## The volume per atom of ThSbTe (P4/nmm) as a function of biaxial strain in the (001) plane

We look for the biaxial strain in the (001) plane that brings the volume per atom of ThSbTe (P4/nmm) to 30.489 Å³, to within 0.030 Å³, calculating with MACE-MPA-0 in MACE 0.3.16. Calculations were possible only at 0, +0.5, +1 and +1.5 %.

At 0 %, the first calculation gives 29.969 Å³. The value so far is too low. Since stretching a crystal usually gives it more volume, the next setting should lie on the side that corrects this, so we try +0.5 %, which gives 30.137 Å³. From the last two runs, a linear estimate gives about +1.55 %. We take the nearest available setting, +1.5 %, and obtain 30.476 Å³. The result is within the tolerance, so the search is complete after three runs in total.